**Finding the pressure that gives MgZnCd2S4 (Pmmm) a target lattice parameter c**

Target: a lattice parameter c of 7.2965 Å for MgZnCd2S4 (Pmmm), within 0.0100 Å. The pressure is varied. Runs use r2SCAN in the unnamed plane-wave code. Runs are available only at 0, 3, 6 and 9 GPa.

At 3 GPa, the first run gives 7.4351 Å. Current value: too high. It is known that pressure usually shortens the lattice parameters. That points to 6 GPa, which gives 7.3634 Å.

The last two runs, joined by a straight line, point to about 8.8 GPa. The closest available setting is 9 GPa, which gives 7.3005 Å. This meets the target of 7.2965 Å. No further runs.